The question here is which of 13 films with (110) faces has an ionisation energy of 3.50 eV, to within 0.20 eV. We calculate the ionisation energy for one candidate at a time with r2SCAN+D3(BJ)-ATM in the unnamed code. Earlier calculations give the following mean nearest-neighbour distances for the candidates.

```
candidate      crystal structure    film  mean nearest-neighbour distance (Å)
IrO2(110)                   Pa-3   3.4 Å                               1.8926
GeO2(110)                 rutile  12.5 Å                               1.8372
InAgSe2(110)               I-42d   8.6 Å                               2.5609
ScAlN2(110)               P4/mmm  15.0 Å                               2.0932
ZrO2(110)                 P2_1/c   3.6 Å                               1.9832
KF(110)                rock salt   3.8 Å                               2.4792
K2NaAlF6(110)              Fm-3m   8.6 Å                               2.0164
ThSiO4(110)             I4_1/amd  10.1 Å                               1.7522
Sc3InN4(110)              P4/mmm  11.4 Å                               2.2109
CuBSe2(110)                I-42d   7.4 Å                               2.1019
Mg3Zn2O5(110)             I4/mmm   4.2 Å                               2.0963
Rb2Se(110)          antifluorite  11.5 Å                               3.3931
Sc4InN5(110)              I4/mmm   6.8 Å                               2.2035
```

Previous results for films with (110) faces point to a trend: a larger mean nearest-neighbour distance mostly comes with a lower ionisation energy. The search follows this trend.

1. Starting with ThSiO4(110), the result is 7.27 eV.
2. The result is too high. Choosing a larger mean nearest-neighbour distance, we take InAgSe2(110), whose mean nearest-neighbour distance is 2.5609 Å, and get 5.89 eV.
3. Since the value is too high, a crystal with a larger mean nearest-neighbour distance comes next. That is Rb2Se(110), at 3.3931 Å, and it yields 3.44 eV.

This is the crystal we were looking for, so the search ends here.